### The biaxial strain in the (111) plane at which InSb (zinc blende) reaches a target mean nearest-neighbour distance

We determine the biaxial strain in the (111) plane for which the mean nearest-neighbour distance of InSb (zinc blende) equals 2.841 Å within 0.002 Å, and we do so by running PET-OMat-S calculations in UPET. Our runs are limited to the settings -2, -1, 0, +1 and +2 %.

The first run, at 0 %, gives 2.872 Å. So far the result is too high. We know that stretching a crystal usually moves its atoms apart. This points to −1 %, which yields 2.857 Å. From a linear estimate based on the last two runs, we expect the target near −2.1 %. We run at −2 %, the closest available setting, and obtain 2.841 Å. This lies within the tolerance of the target, so the search ends after three runs.